We screen 9 crystals that contain vanadium for a Young's modulus of 84.9 GPa, with a tolerance of 10.0 GPa. Each calculation uses PET-MAD-S 1.6 in UPET and treats a single candidate.

Previous calculations provide the formation energy for all candidates. The table below collects them.

| candidate | structure | formation energy (eV/atom) |
|---|---|---|
| NbVSiC | R3m | -0.4923 |
| TiVZn6 | P4/mmm | -0.1700 |
| Ti3V2CN4 | R3m | -1.5348 |
| VW2Si4Ge2 | Fmmm | -0.1996 |
| Ta2VCN2 | Amm2 | -0.9798 |
| TiTaVSi6 | P2 | -0.4752 |
| ZrV2 | cubic Laves | 0.0530 |
| ScVH2 | Pmmm | -0.2217 |
| V6CN2 | P312 | -0.9549 |

Earlier results for crystals that contain vanadium show that a higher formation energy mostly goes with a lower Young's modulus. This trend guides the choice of candidates.

The first candidate is Ti3V2CN4. Its Young's modulus comes out as 381.0 GPa.

The value lies above the target, so we move to a higher formation energy. TiTaVSi6 has -0.4752 eV/atom and gives 314.5 GPa.

This exceeds the target. The next candidate has a higher formation energy. We choose ZrV2, with 0.0530 eV/atom, which yields 82.0 GPa.

With this result inside the tolerance, the search identifies this crystal and stops.